This example searches among 16 crystals that contain germanium. The goal is a mean nearest-neighbour distance of 1.9676 Å, within 0.0300 Å. Each run calculates one candidate with MACE-MPA-0 in MACE.

The mean atomic mass is known in advance for each crystal. Here are the values.

```
candidate,mean atomic mass (u)
Pd6SiGe2 (P3),90
VW2Si4Ge2 (Cm),75
HfSi2Ge4SnO16 (C2/m),37
GePb3C2 (Cm),120
TiGe (rock salt),60
SiGeSn4N8 (Pm),49
CaMn2Ge2 (I4/mmm),59
Pd4SiGe (Pmmn),88
Si13Ge (R3m),31
Si3GePb2C6 (P31m),54
ZrHfCo4SiGe3 (Amm2),75
Ge2SiN4 (I-42d),33
Ta3CoPd2Ge3 (Amm2),115
Mg2TiGeO6 (C2/m),27
Si2Ge3Sn (Imm2),65
GeSe2 (I-42d),77
```

Earlier results for crystals that contain germanium show that those with a higher mean atomic mass mostly have a larger mean nearest-neighbour distance. We use this to choose the next candidate. First we calculate ZrHfCo4SiGe3. This gives 2.3868 Å. The result lies above the target. So we turn to Ge2SiN4, which has a lower mean atomic mass of 33 u. Its value is 1.7882 Å. By a linear estimate, the target needs a mean atomic mass of about 46 u. The nearest crystal left is SiGeSn4N8, with 49 u. Its value is 1.9006 Å. Fit a straight line to the last two results. The target then lies at a mean atomic mass of roughly 59 u. So we take CaMn2Ge2, whose mean atomic mass is 59 u. It gives 2.5684 Å. The last two results define a straight line. On it, the target falls at a mean atomic mass of about 50 u. Si3GePb2C6 comes closest, with 54 u, and gives 1.9893 Å. This matches the target of 1.9676 Å, so this crystal is the answer.